AlN (rock salt): setting the transverse speed of sound by changing the share of Al replaced by Ti

At which share of Al replaced by Ti does the transverse speed of sound of AlN (rock salt) reach 7.48 km/s, within 0.07 km/s? Calculations with PBEsol in Quantum ESPRESSO answer this. Only the values 0, 25, 50, 75 and 100 % can be sampled in the calculations.

The first run, at 75 %, gives 6.17 km/s. The value is too low. With one run, the direction is not yet known. A second run at 25 % gives 6.77 km/s. The step went the right way. Going further, to 0 %, gives 7.44 km/s. This result lies close enough to the target of 7.48 km/s. The search stops after three runs.